At which biaxial strain in the (0001) plane does the mean nearest-neighbour distance of MoB2 (P6/mmm) come to 1.963 Å, within 0.002 Å? We answer this with BLYP calculations in Quantum ESPRESSO 7.5. Runs are available at -3, -2, -1 and 0 % and at no other setting.

At 0 %, the first calculation yields 1.986 Å. It is known that stretching a crystal usually moves its atoms apart. As the present result is too high, the search continues with −2 % and finds 1.962 Å. The value is close enough to the target, so the search concludes after two runs.